Matching a desired formation energy across crystals that contain molybdenum

We sought which of 12 crystals that contain molybdenum has a formation energy of −1.310 eV/atom, within 0.070 eV/atom, calculating the formation energy one candidate at a time with LDA in SIESTA 5.4.2.

The mean atomic mass of each candidate, which was already known, is listed in the following table.

| candidate | mean atomic mass (u) |
|---|---|
| NbMoN2 (P-3m1) | 54.22 |
| TaMo3Te8 (P-6m2) | 124.13 |
| MoSnS4 (P2_1/m) | 57.15 |
| NiMo3 (Pm-3n) | 86.64 |
| WMo2N3 (P-3m1) | 69.63 |
| TaVMo2O11 (R3m) | 39.99 |
| NbCo2MoSi2 (Pmn2_1) | 60.48 |
| WMoTe4 (Cm) | 131.70 |
| ZrHfW2Mo2 (Imm2) | 138.22 |
| W3Mo (Cu3Au type) | 161.87 |
| AgMo (WC type) | 101.91 |
| WMoSe3S (P3m1) | 91.46 |

Among crystals that contain molybdenum, a higher mean atomic mass has mostly gone with a higher formation energy in earlier results, and the choice of candidates is guided by this.

We began with WMo2N3, whose formation energy comes out as −0.992 eV/atom.

The value lies above the target, and the next candidate, NbMoN2, has a lower mean atomic mass of 54.22 u. It yields −1.347 eV/atom.

This matches the target of −1.310 eV/atom within the tolerance, so this crystal is the one in question.